For Si3Ge (P2/m), the volume per atom should come to 21.382 Å³, within 0.040 Å³, and the task is to find the biaxial strain in the (001) plane that does this. Calculations are made with PBEsol in VASP 6.6.1. Runs are possible only at the following settings: 0, +0.8, +1.6 and +2.4 %.

The first run, at 0 %, gives 20.623 Å³. The value so far is too low. Since stretching a crystal usually gives it more volume, the next run moves to +1.6 %, which gives 21.119 Å³. A linear estimate from the last two points puts the target near +2.45 %. I run at +2.4 %, the closest setting, and get 21.374 Å³. The result is within the tolerance, so no further runs are needed. The search took three runs in total.